# Crystals of two elements selected by formation energy

This section identifies which of 13 crystals of two elements has a formation energy of -0.26 eV/atom, within 0.06 eV/atom. The formation energy is calculated for one candidate at a time with PBE in ABINIT. The following table gives the known mean atomic mass of every candidate.

```
candidate         mean atomic mass (u)
AgSn2 (fluorite)                115.10
RhGe (CsCl type)                 87.77
BaH2 (Pnma)                      46.45
AgIr (WC type)                  150.05
TiCu (P4/nmm)                    55.71
NbN (rock salt)                  53.46
TaAl (R-3m)                     103.97
Fe2O3 (I4/mmm)                   31.94
AgMo (CsCl type)                101.91
GeO2 (I4_1/amd)                  34.88
AgAu (R-3m)                     152.42
ZrB2 (P6/mmm)                    37.61
YCd3 (Fm-3m)                    106.53
```

Earlier calculations on crystals of two elements indicate that mean atomic mass and formation energy mostly rise together: a higher mean atomic mass usually accompanies a higher formation energy. The candidates are chosen accordingly.

For the first candidate, AgIr, the calculation gives 0.39 eV/atom. The value lies above the target. The search therefore moves to YCd3, with a lower mean atomic mass of 106.53 u, and obtains -0.28 eV/atom. With its result inside the tolerance, this crystal is the one sought, and no further candidates are examined.